Screening silicon-doped crystals by maximum gap near the Fermi level

Which of 10 silicon-doped crystals has a maximum gap near the Fermi level of 0.59 eV, within 0.09 eV? We calculate the maximum gap near the Fermi level for one candidate at a time, using PBEsol in VASP.

For each candidate, the distance to the site's neighbours is already known from earlier calculations. The table shows these values.

```
candidate   crystal structure                                                               defect  mean distance to neighbours (Å)
Mg3SbAs                    Pm                                           Si-doped, cell of 30 atoms                            2.616
KNaMg2As2                Pmm2  Si-doped, −1.5% biaxial strain in the (100) plane, cell of 24 atoms                            2.708
GaBAs2                    R3m                                           Si-doped, cell of 28 atoms                            2.336
Al2InAsP2                P3m1                                           Si-doped, cell of 24 atoms                            2.417
Mg3ZnGe2O8               R-3m                                           Si-doped, cell of 28 atoms                            1.680
GaInO3                    R32                                           Si-doped, cell of 40 atoms                            1.853
Ga2O3                    C2/m                                           Si-doped, cell of 30 atoms                            1.666
Al6AsP5                    Cm                                           Si-doped, cell of 36 atoms                            2.422
ZrHf3O8                 I-42m                                           Si-doped, cell of 24 atoms                            1.690
GaAs              zinc blende                                           Si-doped, cell of 32 atoms                            2.407
```

Earlier results for silicon-doped crystals show a trend. Those with a larger distance to the site's neighbours mostly have a smaller maximum gap near the Fermi level. I used this to choose the next candidate.

We start with Si-doped Mg3ZnGe2O8. The result is 2.58 eV.

The value is too high, so the next crystal needs a larger distance to the site's neighbours. We try Si-doped GaBAs2 (2.336 Å) and get 0.33 eV.

Since the result is too low, we look for a smaller distance to the site's neighbours. Si-doped GaInO3 has 1.853 Å. Its result is 1.46 eV.

After three runs, the search did not find the wanted crystal. Its distance to the site's neighbours should lie between 1.853 Å and 2.336 Å, given the search rule and the results so far. We have no untried candidate with a distance to the site's neighbours in that range. Of the crystals we tried, Si-doped GaBAs2 came closest, with 0.33 eV.